This search covers 11 crystals of two elements. The goal is a transverse speed of sound of 2.28 km/s within 0.20 km/s, and candidates are calculated one after another using SevenNet-l3i5+D3(BJ) in SevenNet. The table below lists the volume per atom of each candidate, taken from earlier calculations.

| candidate | structure | volume per atom (Å³) |
|---|---|---|
| Mg3As2 | P-3m1 | 20.54 |
| CdSe | wurtzite | 28.79 |
| MgS | P6_3mc | 22.32 |
| SiC | zinc blende | 10.27 |
| ZnO | P4_2/mnm | 12.71 |
| ZnO | rock salt | 9.96 |
| SiC | P6_3mc | 10.27 |
| AlAs | wurtzite | 22.76 |
| Mg3Bi2 | P-3m1 | 27.54 |
| ZnO | zinc blende | 12.13 |
| InAs | zinc blende | 28.62 |

In earlier results for crystals of two elements, candidates with a larger volume per atom mostly showed a lower transverse speed of sound. That trend guides the selection here.

Starting with ZnO (rock salt), we obtain 3.12 km/s. To bring the value down toward the target, we try a larger volume per atom. ZnO (P4_2/mnm), at 12.71 Å³, gives 2.30 km/s. This crystal falls within the tolerance of the target, so the search ends with it.